# Which of the crystals that contain scandium has the wanted Debye temperature?

Our aim was to find a candidate among 11 crystals that contain scandium with a Debye temperature within 10.0 K of 298.0 K. The calculations were done one crystal at a time in UPET with PET-OMat-S. Here are the volumes per atom of all the candidates, as found in earlier calculations.

| candidate | volume per atom (Å³) |
|---|---|
| ScVSi4 (F222) | 14.5 |
| ScNi2 (cubic Laves) | 13.7 |
| ScBi (rock salt) | 27.5 |
| ScZnSi (P-6m2) | 17.0 |
| Sc3SnN (Pm-3m) | 17.8 |
| NaScNi4Si2 (P-6m2) | 15.3 |
| Sc3HfCu8 (R3m) | 15.0 |
| YSc3N (Pm-3m) | 20.1 |
| CaScBiTe2Se2 (P2/m) | 30.7 |
| ScIn7N8 (C2/m) | 12.9 |
| ScAl2InN4 (P-42m) | 12.8 |

Among crystals that contain scandium, earlier results show that a lower Debye temperature is mostly found where the volume per atom is larger. This guided our choice.

The first candidate is CaScBiTe2Se2, and its Debye temperature comes out as 212.4 K.

That falls short of the target. Moving to a smaller volume per atom, we tried ScBi at 27.5 Å³, which gives 202.9 K.

For ScBi, the result moved away from the target, against the rule of thumb, so the volume per atom is not all that counts. We carried on with the search. As the result is too low, we proceed to Sc3SnN, whose volume per atom of 17.8 Å³ is smaller. The calculation gives 462.1 K.

This is higher than we want, so we went to YSc3N, whose volume per atom of 20.1 Å³ is larger. We get 301.1 K.

That does it. YSc3N comes out at 301.1 K, and we reached the target of 298.0 K in four runs.